Which of 10 crystals that contain aluminium has a minimum direct gap of 0.548 eV within 0.100 eV? To answer this, the minimum direct gap was calculated candidate by candidate using PBE in PySCF. Prior to these calculations, the crystal structures were relaxed with PBEsol.

Each candidate is listed below with its mean atomic mass, which was available before the search.

| candidate | structure | mean atomic mass (u) |
|---|---|---|
| AlGaCu2O4 | P-3m1 | 36 |
| Al2SbP | P3m1 | 52 |
| AlGa5N6 | P3m1 | 38 |
| AlGa5P6 | P3m1 | 47 |
| Al2GaIn3N6 | P31m | 46 |
| AlIn3N4 | P3m1 | 53 |
| Al5InN6 | P2/m | 28 |
| AlGa3In2P6 | P3m1 | 54 |
| CsAlO2 | Fd-3m | 48 |
| AlGa5As6 | P3m1 | 69 |

For crystals that contain aluminium, earlier results indicate that the minimum direct gap tends to be smaller when the mean atomic mass is higher. This was used to select the next candidate. First, AlGaCu2O4 was calculated. The result is 2.257 eV. To lower the result, a candidate with a higher mean atomic mass was selected: CsAlO2, with 48 u. It gives 4.508 eV. The result for CsAlO2 moved away from the target, contrary to the rule of thumb, so the mean atomic mass alone does not determine the outcome. The search was continued. Since the value exceeds the target, AlGa5As6 was taken next because of its higher mean atomic mass of 69 u. The result is 0.567 eV. This crystal meets the criterion, and the search stops here.